Which of the crystals of space group Pmm2 that contain phosphorus has the wanted formation energy?

The task is to find, among 10 crystals of space group Pmm2 that contain phosphorus, a crystal whose formation energy is -0.2690 eV/atom, to within 0.0200 eV/atom. Each candidate is calculated in turn with PBEsol in Quantum ESPRESSO. We begin with what is already known. Earlier calculations provide the volume per atom for every candidate, and these values are collected here.

| candidate | volume per atom (Å³) |
|---|---|
| Al6Sb5P | 27.448 |
| Al3BAs2P2 | 19.199 |
| TaWMo2P4 | 14.469 |
| In4SbAs2P | 28.956 |
| GaTlAsP | 24.779 |
| Al2In2SbAsP2 | 25.371 |
| AlGaPN | 15.065 |
| Al2In2AsP3 | 23.331 |
| Ga6Sb5P | 26.917 |
| GaIn3As2P2 | 25.334 |

The choice is guided by earlier results for crystals of space group Pmm2 that contain phosphorus. In these, a larger volume per atom mostly comes with a higher formation energy.

The search starts with TaWMo2P4, which gives -0.7494 eV/atom. Below the target: a larger volume per atom is needed, and Ga6Sb5P, at 26.917 Å³, gives -0.1402 eV/atom. Joining the last two results with a straight line points to a volume per atom near 24.285 Å³. The closest remaining candidate is GaTlAsP, at 24.779 Å³, which yields -0.0486 eV/atom. Contrary to the rule of thumb, GaTlAsP takes us further from the target. This shows that the volume per atom is not the only thing that matters, and we go on. Since the value lies above the target, the search picks Al3BAs2P2, whose volume per atom of 19.199 Å³ is smaller. It gives -0.2637 eV/atom. Since the result lies within the tolerance of the target, this is the crystal we were searching for.